For Zn2TeS (P3m1), the aim is a mean nearest-neighbour distance of 2.390 Å, within 0.001 Å. The question is what pressure gets there, and PBEsol calculations in VASP 6.6.1 answer it. The calculations can only be run at a fixed set of settings: 0, 0.5, 1 and 2 GPa.

At 0 GPa, the starting point, the result is 2.402 Å. The result so far is too high, and physics points the way: pressure usually brings the atoms closer together. Moving accordingly to 0.5 GPa gives 2.396 Å. A straight line through the last two runs reaches the target at about 1.00 GPa. The nearest available setting is 1 GPa, which gives 2.390 Å. That meets the target within the tolerance, so no further runs are needed.

The table that follows gathers every run in this search, from first to last.

```
pressure (GPa)  mean nearest-neighbour distance (Å)
0                                             2.402
0.5                                           2.396
1                                             2.390
```